Task: among 12 films with (001) faces, find one with an ionisation energy of 7.045 eV ± 0.100 eV. Candidates are calculated one by one with r2SCAN in VASP. Values of mean nearest-neighbour distance for the candidates are known from earlier calculations and are given in the following table.

| candidate | crystal structure | film | mean nearest-neighbour distance (Å) |
|---|---|---|---|
| NbAlO4(001) | C2/m | 18.5 Å | 1.858 |
| MgGeO3(001) | Pnma | 9.9 Å | 1.901 |
| Cd2P3I(001) | C2/c | 3.7 Å | 2.432 |
| TlI(001) | – | 8 Å, Tl at the surface | 3.188 |
| HfSnO4(001) | P2_1/c | 8.0 Å | 2.002 |
| YNbO4(001) | P2/c | 5.3 Å | 1.924 |
| SnO2(001) | Pbcn | 7.9 Å | 2.018 |
| LaAs(001) | rock salt | 15.5 Å | 3.049 |
| SrCaTe2(001) | – | 13 Å, Ca at the surface | 3.222 |
| RhAsTe(001) | P2_13 | 6.2 Å | 2.465 |
| PtSnSe(001) | P2_13 | 9.5 Å | 2.503 |
| HfO2(001) | Pnma | 13.0 Å | 2.060 |

Among films with (001) faces, earlier results indicate that a larger mean nearest-neighbour distance mostly goes with a lower ionisation energy. The choice of candidates was guided by this.

SrCaTe2(001) is calculated first: 5.121 eV.

Too low. Next is RhAsTe(001), whose mean nearest-neighbour distance is smaller (2.465 Å). Result: 5.008 eV.

Contrary to expectation, RhAsTe(001) lies further from the target. So the mean nearest-neighbour distance alone does not decide the outcome, and the search goes on. To raise the value, NbAlO4(001) is calculated (mean nearest-neighbour distance 1.858 Å, smaller): 7.162 eV.

A straight line through the last two results puts the target at a mean nearest-neighbour distance of about 1.891 Å. Of those left, MgGeO3(001) comes nearest (1.901 Å) and gives 7.099 eV.

The crystal sought is therefore this one. No further candidates were examined.